Out of 12 crystals that contain oxygen, which one comes to a volume per atom of 14.03 Å³, within 0.30 Å³? We check the candidates one after another with SCAN in VASP.

Here is the known mean atomic mass for each candidate:

| candidate | structure | mean atomic mass (u) |
|---|---|---|
| CsFeMo2O8 | P-3m1 | 42 |
| Sr2HfO4 | I4/mmm | 60 |
| TiSiO4 | Cmmm | 23 |
| SnO2 | rutile | 50 |
| Mg4SiSnO8 | F-43m | 27 |
| LaNbO4 | Cmmm | 49 |
| Sr2TiSnO6 | P4/mmm | 44 |
| Ba2ScNbO6 | Fm-3m | 51 |
| ScAlO3 | R3m | 24 |
| PbO | rock salt | 112 |
| Ba2CaMoO6 | Fm-3m | 51 |
| HfO2 | Pca2_1 | 70 |

Among crystals that contain oxygen, a higher mean atomic mass has mostly gone together with a larger volume per atom in earlier results. That helps decide which candidate to try.

Sr2HfO4 goes first, and its volume per atom comes out at 15.04 Å³. The result is above the target, so we turn to a crystal with a lower mean atomic mass, namely Ba2ScNbO6 (51 u), which gives 14.08 Å³. With this result, the search is over: this is the crystal we wanted, found after two runs.